## Matching a desired change in volume per atom within a set of bismuth-doped crystals

This search goes through 9 bismuth-doped crystals to find one with a change in volume per atom of 0.90 % within 0.10 %. The calculations use PBEsol in GPAW, one crystal at a time.

Previous calculations have established the distance to the site's neighbours of each candidate. These values are collected here.

```
candidate   crystal structure                                                               defect  mean distance to neighbours (Å)
Si3N4                   I-43d                                           Bi-doped, cell of 28 atoms                             2.16
Cd4Hg2SeS5               P3m1                                           Bi-doped, cell of 36 atoms                             2.79
Au2PbP2                  Cmcm                                           Bi-doped, cell of 30 atoms                             3.18
SiGe                       Cm  Bi-doped, −1% biaxial strain in the (10-10) plane, cell of 54 atoms                             2.63
GaAlSb2                 P-4m2                                           Bi-doped, cell of 32 atoms                             2.72
Mg3Te2S                  P3m1                                           Bi-doped, cell of 24 atoms                             2.82
Cs3Sb2Cl9                P321                                           Bi-doped, cell of 28 atoms                             2.69
Si3Ge2SnC2                R3m                                           Bi-doped, cell of 32 atoms                             2.33
W4Si5Ge3                 Amm2                                           Bi-doped, cell of 36 atoms                             2.76
```

The choice of candidates is guided by earlier results for bismuth-doped crystals, in which a larger distance to the site's neighbours mostly came with a smaller change in volume per atom.

A first calculation, for Bi-doped GaAlSb2, yields 0.59 %. That is below the target, so we choose Bi-doped SiGe, whose distance to the site's neighbours of 2.63 Å is smaller. It gives 0.87 %. The search is complete after two runs, with this crystal as the result.